Which of 9 crystals of space group Cm has a band gap of 0.99 eV, within 0.20 eV? Candidates are calculated one after another with GLLB-SC in GPAW. Relaxation of the crystal structures had been carried out with LDA in advance. For each candidate, the known mean atomic mass is given in the following table.

\begin{tabular}{lr}
\hline
candidate & mean atomic mass (u) \\
\hline
SiGeN2O & 28.95 \\
Al3GaSbAs3 & 62.15 \\
ZnCd3TeSe2S & 90.03 \\
AlIn3As4 & 83.89 \\
AlB5N6 & 13.76 \\
SiGe & 50.36 \\
Ge2TeS & 76.23 \\
Ge5Te4S & 90.56 \\
ZnCd3Se4 & 89.81 \\
\hline
\end{tabular}

For crystals of space group Cm, earlier calculations indicate that the band gap is mostly smaller where the mean atomic mass is higher. Candidates are selected with this in mind. The first candidate is Ge5Te4S, with a band gap of 0.65 eV. This is too low, so a crystal with a lower mean atomic mass is taken next: AlIn3As4, with 83.89 u. It gives 0.95 eV. The crystal sought is thus identified after two runs.